# Picking one crystal from films with (001) faces that contain tin by its surface energy

Among 11 films with (001) faces that contain tin, one with a surface energy of 0.91 J/m², within 0.03 J/m², is sought. Each candidate gets its own PET-OMat-S calculation in UPET.

Earlier calculations give the mean nearest-neighbour distance of every candidate:

```
candidate        crystal structure    film  mean nearest-neighbour distance (Å)
Ni3Sn2Bi2(001)                C2/m  10.5 Å                               2.5879
SnTe(001)                rock salt   9.4 Å                               3.1078
PtSnSe(001)                  P2_13  12.7 Å                               2.5654
AuSnSb(001)                  P2_13  13.3 Å                               2.7353
PdSn(001)                     Pnma  12.6 Å                               2.7045
Zn2Ni3Sn2(001)                C2/m   4.7 Å                               2.4676
MnAl2FeSn2(001)              P-4m2  12.0 Å                               2.5951
HfSnSe4(001)                I4_1/a  10.3 Å                               2.6588
RhSn(001)                    P2_13   5.1 Å                               2.6651
SnC(001)                 rock salt   7.1 Å                               2.3229
SnSe(001)                rock salt   9.1 Å                               2.9274
```

In films with (001) faces that contain tin, mean nearest-neighbour distance is a useful guide, since earlier results mostly pair a larger mean nearest-neighbour distance with a lower surface energy. The search begins with PdSn(001), whose surface energy is 0.77 J/m². That is below the target, so the next candidate should have a smaller mean nearest-neighbour distance: MnAl2FeSn2(001), whose mean nearest-neighbour distance is 2.5951 Å. It gives 0.71 J/m². Contrary to the rule of thumb, MnAl2FeSn2(001) moved away from the target, so the mean nearest-neighbour distance is not all that matters. The search continues. To raise the result, the next crystal has a smaller mean nearest-neighbour distance: Zn2Ni3Sn2(001), at 2.4676 Å. Its calculation gives 0.93 J/m². This is the crystal sought, and the search ends.